Using MACE-MPA-0 in MACE 0.3.16, we calculate the formation energy of 11 crystals that contain gallium one by one until we find a formation energy of -0.241 eV/atom within 0.020 eV/atom. From earlier calculations we have the following values of volume per atom for the candidates.

\begin{tabular}{lrr}
\hline
candidate & structure & volume per atom (Å³) \\
\hline
GaB2As3 & P3m1 & 16.6 \\
Al3Ga4As7 & Cm & 23.5 \\
GaAuGeTe4 & I-4 & 31.9 \\
Mn2GaAgTe4 & I-42m & 32.2 \\
SrEuGa8 & C2/m & 21.3 \\
AlGaIn2N4 & P-42m & 13.3 \\
Al2GaAsN2 & Imm2 & 13.9 \\
Al2GaN3 & Immm & 8.8 \\
Ti3Al2Ga & P2/m & 16.0 \\
GaIn5As5P & P3m1 & 28.3 \\
Mn4AlGaB4 & Cmmm & 9.2 \\
\hline
\end{tabular}

Earlier results for crystals that contain gallium show that those with a larger volume per atom mostly have a higher formation energy. We use this to decide which candidate to try next.

For Ti3Al2Ga, the first crystal we calculate, the formation energy is -0.439 eV/atom. The result is below target, so Al3Ga4As7, with a larger volume per atom of 23.5 Å³, is next. It gives -0.411 eV/atom. As the value falls short of the target, the next candidate is chosen with a larger volume per atom. This is GaIn5As5P (28.3 Å³), which yields -0.237 eV/atom. The search ends here, since this is the crystal we wanted.